For Si (diamond), we search for the share of Si replaced by Ge that yields a bulk modulus of 75 GPa within 1 GPa, running PBE calculations in GPAW. We restrict the runs to 0, 12.5, 50, 75 and 100 %, and no intermediate settings are computed.

A first run at 0 % returns 89 GPa.
With the first run at the edge of the range and its value too high, every remaining candidate lies on one side. The search turns to 50 % and obtains 75 GPa.
With this result inside the tolerance, the search concludes.